## Band gap of MgZnSeS (P3m1) as a function of pressure

Goal: find the pressure at which the band gap of MgZnSeS (P3m1) equals 1.70 eV to within 0.01 eV. Method: PBEsol calculations in Quantum ESPRESSO. For this question, the set of allowed settings is fixed: 0, 1.5, 3 and 6 GPa.

The first setting tried is 0 GPa, which gives 1.64 eV. The result of the first run, made at the edge of the range of settings, was below the target. This leaves settings on one side only. Of these, 3 GPa is run next, with the result 1.76 eV. A linear estimate from the last two runs puts the target near 1.5 GPa. We use the closest available setting, 1.5 GPa. It gives 1.70 eV. This lies within the tolerance around the target, and the search is complete after three runs.

For reference, the runs described so far are given below in the order of calculation.

```
pressure (GPa)  band gap (eV)
0                        1.64
3                        1.76
1.5                      1.70
```